## Finding the biaxial strain in the (010) plane that gives SrHfNi4Si4 (C2/m) a desired strain normal to the plane

For SrHfNi4Si4 (C2/m), the biaxial strain in the (010) plane is sought at which its strain normal to the plane comes to -2.54 %, within 0.20 %, by means of MACE-MPA-0 calculations performed with MACE 0.3.16. Calculations are available only at -3, -1.5, +1.5 and +3 %, so the answer can be given only in terms of these settings.

The first run, at +1.5 %, gives -1.22 %. It is established that a crystal that is stretched in a plane usually gets thinner across it. As the value found up to this point is too high, the search continued at +3 %, where the calculation gave -2.53 %. The result is thus within the tolerance, which concludes the search after two runs.